**Screening crystals that contain gold by their product of resistivity and mean free path**

Suppose we want a crystal with a product of resistivity and mean free path of 9.228 ×10⁻¹⁶ Ω m², give or take 0.200 ×10⁻¹⁶ Ω m², among 15 crystals that contain gold. We calculate the product of resistivity and mean free path of the candidates one by one with PBEsol, using the unnamed plane-wave code.

For each candidate, the volume per atom is known from previous calculations. These values are collected here.

```
candidate,volume per atom (Å³)
InAuPd2Sn (P3m1),18.92
In4AuPd (P4/mmm),22.30
InNiAu2 (P4/mmm),16.09
InAuPdSb (P3m1),20.95
Au3Pt (I4/mmm),16.47
LuAu2 (I4/mmm),19.28
InCuAuSb (P3m1),20.27
CdAg2Au (P-3m1),17.39
InAu2PdSb (P3m1),21.17
AuPd3 (Cu3Au type),15.13
AgAu3 (I4/mmm),16.89
AuPdSn2 (P-3m1),20.91
InCuAuSn (P3m1),19.99
NaAu2 (P6/mmm),18.58
AgAu (Pmmn),16.83
```

For crystals that contain gold, earlier results show that the volume per atom and the product of resistivity and mean free path mostly rise together, so that a larger volume per atom goes with a larger product of resistivity and mean free path. We used this trend to pick the next candidate.

1. We begin the search with InAu2PdSb and obtain a product of resistivity and mean free path of 12.583 ×10⁻¹⁶ Ω m².
2. Since we are above the target, we look for a smaller volume per atom. For CdAg2Au it is 17.39 Å³, and the result is 10.337 ×10⁻¹⁶ Ω m².
3. From a linear estimate based on the last two results, a volume per atom of about 15.52 Å³ should reach the target. The best match left is AuPd3, at 15.13 Å³, which gives 6.457 ×10⁻¹⁶ Ω m².
4. The last two results define a straight line, which meets the target at a volume per atom of about 16.74 Å³. Of the remaining candidates, AgAu with 16.83 Å³ is nearest to this, and it gives 8.892 ×10⁻¹⁶ Ω m².
5. If the result changes linearly with the volume per atom through the last two points, the target lies at about 17.06 Å³. We therefore take AgAu3, whose volume per atom of 16.89 Å³ is the closest left, and get 9.208 ×10⁻¹⁶ Ω m².

That matches the target of 9.228 ×10⁻¹⁶ Ω m², and so this crystal is the one sought. The search took five runs in total.